The volume per atom of AlNi (CsCl type) is to be brought to 11.25 Å³, within 0.02 Å³, by choosing the share of Ni replaced by Co. Each run is a PBEsol calculation in VASP. We may carry out runs at 0, 25, 50, 75 and 100 % and at no intermediate or additional settings.

At 75 % the result is 11.39 Å³. The result is too high. To find the direction a second run is needed: at 100 % it gives 11.25 Å³. This is within the tolerance of the target, so the search ends here.